# A target electron affinity among films that contain hydrogen

Which of 8 films that contain hydrogen has an electron affinity of 3.1 eV, within 0.1 eV? The electron affinity is calculated for one candidate at a time with PBE in GPAW 26.7.0. The crystal structures were relaxed beforehand with a different method, PBEsol. The table below lists the band gap for each candidate. These values come from earlier calculations.

| candidate | crystal structure | film | band gap (eV) |
|---|---|---|---|
| GaHO2(010) | Pnma | 7.4 Å | 2.60 |
| Sr2MgH6(10-10) | P-3m1 | 9.4 Å | 1.54 |
| SrAlGeH(11-20) | P3m1 | 8.5 Å | 0.55 |
| BaH2(010) | Pnma | 6.2 Å | 2.58 |
| CaPbH4(100) | Pmn2_1 | 7.2 Å | 1.06 |
| Mg2OsH6(111) | Fm-3m | 15.3 Å | 3.32 |
| K2MgH2F2(001) | I4/mmm | 13.3 Å | 3.50 |
| Ge4H(111) | – | 13 Å, H-capped, H at the surface | 0.38 |

Earlier results for films that contain hydrogen show that those with a larger band gap mostly have a smaller electron affinity. This rule guides the choice of the next candidate.

1. Starting with Sr2MgH6(10-10), we obtain 1.2 eV.
2. To raise the result, we choose a smaller band gap. The candidate SrAlGeH(11-20) (0.55 eV) gives 3.4 eV.
3. To lower the result, we choose a larger band gap. The candidate CaPbH4(100) (1.06 eV) gives 3.1 eV.

The value is within the tolerance. This crystal is therefore the one sought, and the search ends after three runs.